The task is to find the biaxial strain in the (001) plane that brings the mean nearest-neighbour distance of Ta2O5 (C2/m) to 1.9297 Å within 0.0004 Å. To this end, calculations were performed with SevenNet-l3i5 in SevenNet 0.13.0. Calculations can be carried out only at the following settings: -1.5, -1, -0.5 and 0 %.

The initial run was made at -1.5 % and produced 1.9216 Å.
It is established that stretching a crystal usually moves its atoms apart. Given that the value so far is too low, the next setting to examine is -1 %, and its result is 1.9243 Å.
A straight line through the last two runs reaches the target at about 0.00 %. The nearest available setting is 0 %, which gave 1.9296 Å.
The run at 0 %, with 1.9296 Å, satisfies the target of 1.9297 Å. In total, three runs were made.